## Searching among crystals that contain caesium for a wanted minimum direct gap

Our question: among 12 crystals that contain caesium, which one has a minimum direct gap of 4.164 eV, to within 0.200 eV? Each candidate is calculated separately with WC in GPAW. The geometry of each crystal comes from an earlier relaxation with PBEsol, a separate method. Each candidate's mean atomic mass is known in advance and appears in the table.

```
candidate                   mean atomic mass (u)
Cs2PbCl6 (Fm-3m)                            76.2
Cs2PtCl6 (Fm-3m)                            74.8
Cs2NaInF6 (Fm-3m)                           51.8
Cs2NaScF6 (Fm-3m)                           44.8
CsBrF6 (R-3)                                40.9
Cs2PbSe3 (C2/m)                            118.3
CsPbBr3 (Amm2)                             116.0
CsInTe3 (P2_1/c)                           126.1
CsInSe3 (P2_1/c)                            96.9
CsPbBr3 (cubic perovskite)                 116.0
CsInS3 (P2_1/c)                             68.8
Cs2Ni3P2I2 (Fmm2)                           84.2
```

Among crystals that contain caesium, earlier results show that the minimum direct gap is mostly smaller when the mean atomic mass is higher. This guides our choice of candidate.

First up is Cs2PbCl6, for which we obtain 1.372 eV. The result is below the target. Following the rule of thumb, we move to a lower mean atomic mass and choose CsBrF6 (40.9 u), which gives 4.034 eV. This lies within the tolerance, so the search ends with this crystal.